**Picking one of the sheets that contain selenium by its electron affinity**

Out of 8 sheets that contain selenium, I wanted one whose electron affinity came to 4.189 eV within 0.060 eV. I ran r2SCAN+rVV10 calculations in the unnamed code, one candidate after another. All structures had been relaxed with PBE+D3(BJ) first, and the calculations here were done on those.

The table below lists the band gap of each candidate, taken from earlier calculations.

```
candidate          form  band gap (eV)
BiSbTe2Se      2 layers          0.688
Ga3Te2Se       2 layers          1.613
Sb2Se3         2 layers          0.937
InSe       single layer          2.043
Zr3HfSe8       3 layers          0.533
Hf4Se3S5       3 layers          1.020
Re3Se4Cl       2 layers          1.257
Ga3SeS2        2 layers          2.203
```

For sheets that contain selenium, a larger band gap had mostly gone with a smaller electron affinity in earlier results. I chose candidates with that in mind. The first candidate was BiSbTe2Se, and its electron affinity came out as 4.438 eV. Since the value was too high, I went for Sb2Se3, with a larger band gap of 0.937 eV. It came out at 4.214 eV. Since that was close enough to 4.189 eV, this crystal was the one sought.